# Lattice parameter a of Zn2Sn3O8 (C2/m) versus pressure: search for a target value

We search for the pressure that brings the lattice parameter a of Zn2Sn3O8 (C2/m) to 9.7871 Å, within 0.0100 Å, using rigid-ion Morse calculations in LAMMPS. Runs can be made at 0, 1.5, 3 and 4.5 GPa and at no other settings.

A first run at 4.5 GPa gives 9.5578 Å.

The result so far is too low. The search continues on the side indicated by the fact that pressure usually shortens the lattice parameters, with 3 GPa giving 9.6280 Å.

Fitting a straight line to the last two runs puts the target near -0.4 GPa. At 0 GPa, the nearest available setting, the result is 9.7836 Å.

With the target of 9.7871 Å met within tolerance, no further run is needed. The search took three runs.

Summary of all runs in order of execution:

| pressure (GPa) | a (Å) |
|---|---|
| 4.5 | 9.5578 |
| 3 | 9.6280 |
| 0 | 9.7836 |